At which thickness of a hydrogen-capped film with (110) faces does C (diamond) reach a band gap of 2.118 eV, within 0.040 eV? This is answered with PBEsol calculations in GPAW 26.7.0. Only the settings 3.8, 8.8, 13.8 and 18.9 Å are available for calculation.

Run 1 is at 3.8 Å and gives 2.761 eV. A value that is too high at the end of the range leaves only one direction open. This was the case for the first run. The next run used 8.8 Å. The calculation gave 2.120 eV. The target is met within the tolerance. The search ends with this run.